Sought: the biaxial strain in the (0001) plane that gives SnS2 (CdI2 type) an effective hole mass of 0.775 mₑ, within 0.010 mₑ. All runs were made with LDA (VWN) in FLEUR. Relaxation of the crystal structures had been carried out with PBE+D3(BJ) in advance. No settings other than -1.5, -1, -0.5 and 0 % were considered in the calculations.

The value obtained in the first run, at -1.5 %, is 1.030 mₑ. A value that was too high was obtained in the first run, which used one of the two extreme settings. The remaining candidates all lay on one side, and -1 % was taken next. The result was 0.814 mₑ. Continuing in the same direction, a run at -0.5 % is made, as the last step fell short. It yields 0.740 mₑ. Although 0.775 mₑ is bracketed by the results for -1 % and -0.5 %, which are neighbouring settings, neither result is close enough to it. No finer setting is available. The best result is 0.740 mₑ, for -0.5 %, and linear interpolation puts the target at about -0.74 %.